In this part I wanted to find out at which biaxial strain in the (110) plane the mean nearest-neighbour distance of ZnIn4CdO8 (F-43m) reaches 2.1346 Å, within 0.0010 Å. To answer this I ran calculations with PBEsol in Quantum ESPRESSO. My calculations are limited to the settings -1, 0, +1 and +2 %.

At 0 %, where I began, the value came out as 2.1215 Å. The value so far was too low. Since stretching a crystal usually moves its atoms apart, I moved to +2 %, which gave 2.1347 Å. I reached the target at +2 % with a value of 2.1347 Å, after two runs. From an interpolation between the runs, 2.1346 Å itself would be reached at about +1.98 %.